This section searches for the strain along [0001] under uniaxial stress that brings the density of MgGeN2 (P3m1) to 4.333 g/cm³, within 0.004 g/cm³. All runs use PBE+D3 in VASP 6.6.1. The calculations are possible at -1.6, -0.8, 0, +0.8 and +1.6 % and at no other setting.

At +1.6 %, our first run yields 4.247 g/cm³. The current value is too low, and stretching a crystal usually lowers its density. The next setting is therefore +0.8 %. It returns 4.270 g/cm³.

From a linear estimate based on the last two runs, we expect the target near -1.39 %. We run at -1.6 %, the closest available setting, and obtain 4.334 g/cm³. The result falls within the tolerance, so no further run is needed.